Among 8 single layers, we want the one whose electron affinity lies within 0.10 eV of 3.76 eV. We calculate the electron affinity for one candidate at a time with HSE06@PBE, using GPAW. Keep in mind that the geometries come from an earlier relaxation with r2SCAN+rVV10.

For each candidate we already have the band gap from previous calculations, as listed here:

```
candidate    band gap (eV)
BiSb5Te6Se3           1.08
MgH2O2                4.97
NbSn2BiO6             3.93
MoTe4Br               1.56
MoSe2                 1.94
BN                    5.64
TlI                   3.38
TlF                   4.45
```

For single layers, previous results indicate that the electron affinity mostly falls as the band gap rises: a larger band gap tends to mean a smaller electron affinity. The choice of candidate follows this trend.

Run 1: TlF, giving 2.11 eV. The result falls short, so we pick MoTe4Br, with a smaller band gap of 1.56 eV. Its result is 3.78 eV. This is close enough to the target, and the search among the candidates ends here after two runs.